There are 11 crystals that contain aluminium to choose from. The aim is a band gap of 1.036 eV, within 0.100 eV. Candidates are calculated one after the other with WC in GPAW 26.7.0. All structures had already been relaxed with HSE06. This is a different method from the one used for the values.

We know the mean atomic mass of each candidate in advance. The table shows these values.

| candidate | mean atomic mass (u) |
|---|---|
| InAlN2 (P3m1) | 42.5 |
| Al2BAs3 (Imm2) | 48.3 |
| GaAlAs2 (I-42d) | 61.6 |
| AlGa3Ag4Te8 (C2) | 105.5 |
| AlBiO3 (R3c) | 56.8 |
| AlCuTe2 (Ama2) | 86.4 |
| BaAl2O4 (P6_322) | 36.5 |
| InAlSb2 (P3m1) | 96.3 |
| AlGa3Ag4S8 (C2) | 57.8 |
| AlGaO3 (R3c) | 28.9 |
| Al2CuAuSe4 (I-4) | 78.8 |

Among crystals that contain aluminium, a higher mean atomic mass mostly goes with a smaller band gap. Earlier results show this. We use it to choose the next candidate.

The first crystal tried is AlGa3Ag4Te8. The result is 0.393 eV. Since the result is too low, the next candidate has a lower mean atomic mass. It is InAlSb2, whose mean atomic mass is 96.3 u. The calculation gives 0.353 eV. The result for InAlSb2 is further from the target than before. This runs against the rule of thumb. Other factors besides the mean atomic mass play a part. The search continues. Since the result is too low, the next candidate has a lower mean atomic mass. It is AlCuTe2, whose mean atomic mass is 86.4 u. The calculation gives 0.000 eV. The value for AlCuTe2 went away from the target. This contradicts the rule of thumb. The mean atomic mass is only part of the picture. The search goes on from here. Since the result is too low, the next candidate has a lower mean atomic mass. It is GaAlAs2, whose mean atomic mass is 61.6 u. The calculation gives 1.131 eV. With 1.131 eV, GaAlAs2 lies within the tolerance. The search ends after four runs.